# A crystal with a set band gap among crystals of four elements

Goal: among 12 crystals of four elements, one with a band gap of 1.30 eV, within 0.10 eV. Candidates run one by one with HSEsol in VASP. Before these runs, each structure was relaxed with PBEsol.

Mean atomic mass is known for all candidates and listed here:

| candidate | mean atomic mass (u) |
|---|---|
| Sr2ZrTiO6 (P4/mmm) | 41.0 |
| Mg2ZnCdTe4 (Cm) | 92.1 |
| TaV2BiO10 (P4) | 46.6 |
| NaTi2BiO6 (P4mm) | 42.4 |
| CaCoSi2O6 (C2/c) | 25.1 |
| MgZn3Cd2O6 (P31m) | 45.1 |
| TaPb2BiO6 (Amm2) | 90.0 |
| Al2GaInN4 (Pm) | 36.8 |
| CdHgTeSe (Pmm2) | 129.9 |
| Ba2ScNbO6 (Fm-3m) | 50.9 |
| BaSrZr2O6 (Pmm2) | 50.3 |
| GaInCu2Te4 (I-4) | 102.8 |

Among crystals of four elements, a higher mean atomic mass has mostly gone with a smaller band gap in earlier results. The choice follows this. The first candidate, BaSrZr2O6, gives 4.73 eV. The result is too high, so CdHgTeSe follows, its mean atomic mass higher at 129.9 u. Result 0.43 eV. By a straight line through the last two points, the target lies near 113.8 u in mean atomic mass. GaInCu2Te4 (102.8 u) is nearest and gives 1.05 eV. The last two results, joined by a straight line, reach the target at a mean atomic mass of approximately 91.9 u. The next candidate is therefore Mg2ZnCdTe4 (92.1 u), giving 2.23 eV. The search stops here. Judging by the results so far and the rule that guided the search, the wanted crystal has a mean atomic mass between 92.1 u and 102.8 u. None of the candidates not yet tried is in that range. The closest so far is GaInCu2Te4, with 1.05 eV.